It is to be determined which of 11 crystals of space group Cm that contain nitrogen reaches a longitudinal speed of sound of 5.487 km/s, with a tolerance of 0.100 km/s. The calculations are run one candidate at a time in UPET, with PET-OMAD-S.

For each candidate, the mean atomic mass is known beforehand. These values are listed here.

```
candidate,mean atomic mass (u)
Ta3NbCN3,86
Sc4AlInN6,34
Y3Al3In2N8,43
YSc3GaInN6,41
NaLiSi2Ge2N6,26
Al2In3SbN4,58
GaAlN2,31
YAl2InN4,39
AlGa2BN4,29
CaMgMo2N6,34
AlGa3In2N6,46
```

The candidates were chosen with the help of a trend seen in earlier results for crystals of space group Cm that contain nitrogen: where the mean atomic mass is higher, the longitudinal speed of sound is mostly lower.

The search is started with Ta3NbCN3. Its longitudinal speed of sound is found to be 5.362 km/s.

With the result below the target, Al2In3SbN4 is calculated next, as its mean atomic mass of 58 u is lower. This yields 5.469 km/s.

The search ends with Al2In3SbN4, where 5.469 km/s is found, after two runs in all.